Which of 15 crystals that contain chlorine has a formation energy of −0.45 eV/atom, to within 0.06 eV/atom? To answer this, candidates are calculated one after another with r2SCAN+D3(BJ) in GPAW.

As a basis for the selection, the table lists the previously known mean atomic mass of each candidate.

\begin{tabular}{lrr}
\hline
candidate & structure & mean atomic mass (u) \\
\hline
Rb2LiInCl6 & Fm-3m & 50.54 \\
BiTeCl & P6\_3mc & 124.01 \\
CdCl2 & R-3m & 61.10 \\
Bi2S2ICl & Pmn2\_1 & 107.40 \\
Rb2SeBr3Cl3 & R-3m & 66.22 \\
TiCl4 & C2/c & 37.93 \\
GaTeCl & Pnnm & 77.59 \\
Te3Cl2 & P2\_1/c & 90.74 \\
Rb2CaH2Cl2 & P4/mmm & 40.56 \\
ZrHfCl8 & P2 & 55.33 \\
TiBrCl3 & P1 & 46.82 \\
Lu2Bi2AsCl & P3m1 & 146.38 \\
TiBr3Cl & C2 & 64.61 \\
Cd2I3Cl & R-3m & 106.83 \\
SiGeP2Cl2 & Pmm2 & 38.93 \\
\hline
\end{tabular}

Earlier results for crystals that contain chlorine show that those with a higher mean atomic mass mostly have a higher formation energy. This guides the choice of candidates.

Starting with Rb2CaH2Cl2, one obtains a formation energy of −1.50 eV/atom. The value is below the target. A higher mean atomic mass is therefore sought, and Te3Cl2 (90.74 u) is calculated next, giving −0.41 eV/atom. It is thus the crystal that was sought, and the search ends here.